rVV10 calculations in the unnamed plane-wave code, done one candidate at a time, are used to find which of 10 crystals that contain fluorine has a Young's modulus within 2 GPa of 21 GPa.

The table below gives the formation energy for each candidate, taken from earlier calculations.

```
candidate	structure	formation energy (eV/atom)
CaCdPF	P4/nmm	-1.810
C4S3F4	P-1	-0.530
AsPN2F4	Cm	-1.331
AsNF2	Cmc2_1	-0.941
PTeH2C8F3	P-1	-0.277
PbH22C16Br6N2F2	P-1	-0.356
PNF2	Cmc2_1	-1.743
CuH12C4N20F2	P4nc	-0.111
SrCdPF	P4/nmm	-1.888
SnH22C16Br6N2F2	P-1	-0.378
```

We can use a trend from earlier results for crystals that contain fluorine: those with a higher formation energy mostly show a lower Young's modulus.

The search begins with SrCdPF, for which the Young's modulus is 72 GPa.

Because the last result is too high, the next choice is PbH22C16Br6N2F2, a crystal with a higher formation energy (−0.356 eV/atom). It gives 10 GPa.

From a straight line through the two most recent results, the target corresponds to a formation energy of about −0.628 eV/atom. The closest remaining crystal is C4S3F4 (−0.530 eV/atom), with a result of 11 GPa.

The value is too low. AsPN2F4, whose formation energy is lower at −1.331 eV/atom, comes next and gives 19 GPa.

That is within the tolerance, so the search ends with this crystal.